The question is which of 13 point defects in crystals that contain molybdenum has a substitution energy of 5.18 eV, within 0.30 eV. The substitution energy is calculated for one candidate at a time with r2SCAN in VASP.

Earlier calculations provide the change in volume per atom for all candidates, listed here.

| candidate | crystal structure | defect | change in volume (%) |
|---|---|---|---|
| MoB2 | P6/mmm | Cl-doped, cell of 24 atoms | 10.22 |
| Re3MoTe4S4 | R3m | Br-doped, cell of 24 atoms | 0.59 |
| TiTaAl12Mo2 | I4/mmm | Si-doped, cell of 32 atoms | −0.16 |
| W2MoN3 | P-6m2 | Ti-doped, cell of 24 atoms | −0.55 |
| HfMoN2 | P-6m2 | Zr-doped, cell of 36 atoms | 0.25 |
| TiNb2MoSi8 | C222 | In-doped, cell of 24 atoms | 2.81 |
| MoSi4C5 | P3m1 | Ga-doped, cell of 40 atoms | 0.93 |
| TaNbMo4P6 | Cm | Sb-doped, cell of 24 atoms | 2.95 |
| TaMoC2 | P-6m2 | O-doped, cell of 48 atoms | −0.15 |
| MoP | WC type | K-doped, cell of 36 atoms | 3.06 |
| MoSn3S8 | R-3m | Sb-doped, cell of 24 atoms | 0.66 |
| TiMo | CsCl type | Zr-doped, cell of 32 atoms | 1.17 |
| NiPt4Mo2Si5 | Pm | Sb-doped, cell of 24 atoms | 2.37 |

The choice is guided by earlier results for point defects in crystals that contain molybdenum. In these, crystals with a larger change in volume per atom mostly also have a higher substitution energy.

1. First candidate: Si-doped TiTaAl12Mo2, with a substitution energy of 0.77 eV.
2. The result is below the target. I turn to a crystal with a larger change in volume per atom, K-doped MoP (3.06 %), which gives 5.32 eV.

With this, the crystal that meets the target of 5.18 eV is found, and the search ends.